Using MACE-MPA-0 in MACE 0.3.16, we search for the strain along [0001] under uniaxial stress at which the volume per atom of ScAl2GaO6 (R3) comes to 9.743 Å³, allowing a deviation of 0.005 Å³. Our calculations admit no settings other than 0, +0.5, +1 and +1.5 %.

A first calculation at 0 % returns 9.712 Å³.

The value so far is too low. Since stretching a crystal usually gives it more volume, the next run moves to +0.5 %, which gives 9.742 Å³. This meets the target 9.743 Å³ within the tolerance and ends the search after two runs.